Which of 11 crystals that contain zinc has a band gap of 1.36 eV, within 0.10 eV? The band gap is calculated with GLLB-SC in GPAW 26.7.0, one candidate at a time. Relaxation of the structures had been done with r2SCAN ahead of these runs. Listed below: the known mean atomic mass of all candidates.

| candidate | structure | mean atomic mass (u) |
|---|---|---|
| ZnTe | zinc blende | 96.49 |
| ZnCdHgTe3 | Imm2 | 126.86 |
| CaZnSi2O6 | C2/c | 25.76 |
| ZnCd3Te4 | Amm2 | 114.13 |
| BaSrZnP2 | Cmc2_1 | 70.46 |
| Mg2ZnCdS4 | C2/m | 44.33 |
| ZnCdTe2 | I-42d | 108.25 |
| ZnCu2O4 | I4_1/a | 36.64 |
| Mg3Zn2Pb3S8 | C2/m | 67.61 |
| Mg3Zn2CdSe3S3 | P31m | 54.10 |
| ZnSiSbAs | I2_12_12_1 | 72.54 |

The choice is guided by earlier results for crystals that contain zinc: where the mean atomic mass is higher, the band gap is mostly smaller.

The first candidate is ZnCdTe2, and its band gap comes out as 1.58 eV. Too high. Turning to a higher mean atomic mass, the next candidate is ZnCd3Te4 (114.13 u), which gives 1.29 eV. After two runs, ZnCd3Te4 gives 1.29 eV, which meets the target of 1.36 eV.